Candidates are calculated one after another until one has a minimum direct gap of 1.252 eV, within 0.020 eV. The pool holds 13 crystals that contain molybdenum. The method is LDA in SIESTA 5.4.2.

The table below lists one value per candidate. That value is the mean nearest-neighbour distance, taken from earlier calculations.

```json
[
  {"candidate": "WMoSe3S", "structure": "P3m1", "mean nearest-neighbour distance (Å)": 2.487},
  {"candidate": "Mo4Te2Se3S3", "structure": "Pm", "mean nearest-neighbour distance (Å)": 2.480},
  {"candidate": "WMo3Se2S6", "structure": "Cm", "mean nearest-neighbour distance (Å)": 2.411},
  {"candidate": "WMo3Se8", "structure": "P-6m2", "mean nearest-neighbour distance (Å)": 2.529},
  {"candidate": "W2Mo2Se5S3", "structure": "P3m1", "mean nearest-neighbour distance (Å)": 2.463},
  {"candidate": "Mo4SeS7", "structure": "Pm", "mean nearest-neighbour distance (Å)": 2.398},
  {"candidate": "MoN2", "structure": "P6_3/mmc", "mean nearest-neighbour distance (Å)": 1.615},
  {"candidate": "MoSeS", "structure": "P3m1", "mean nearest-neighbour distance (Å)": 2.448},
  {"candidate": "MgZnMo2O8", "structure": "P2", "mean nearest-neighbour distance (Å)": 1.855},
  {"candidate": "WMo3Te8", "structure": "P-6m2", "mean nearest-neighbour distance (Å)": 2.719},
  {"candidate": "W2MoSe3S3", "structure": "Cm", "mean nearest-neighbour distance (Å)": 2.433},
  {"candidate": "W2Mo2Se7S", "structure": "Pm", "mean nearest-neighbour distance (Å)": 2.494},
  {"candidate": "WMo3Te8", "structure": "Pmm2", "mean nearest-neighbour distance (Å)": 2.716}
]
```

The choice of candidate follows a rule for crystals that contain molybdenum. In earlier results, a larger mean nearest-neighbour distance mostly came with a smaller minimum direct gap.

First, WMo3Te8 (Pmm2) is calculated. It gives 0.733 eV. The result falls short. Next comes Mo4SeS7, with a smaller mean nearest-neighbour distance of 2.398 Å. The calculation gives 1.307 eV. The linear estimate from the last two results is a mean nearest-neighbour distance of roughly 2.428 Å. W2MoSe3S3, with 2.433 Å, is the closest of those left, and its result is 1.357 eV. The calculation for W2MoSe3S3 did not bring the target closer. Clearly the mean nearest-neighbour distance does not decide alone. The search continues. To bring the value down, I chose W2Mo2Se7S, whose mean nearest-neighbour distance is larger at 2.494 Å. Its result was 1.076 eV. This is below the target. The next candidate should have a smaller mean nearest-neighbour distance. The choice is MoSeS (2.448 Å), which gives 1.260 eV. This crystal meets the target of 1.252 eV. The search ends here.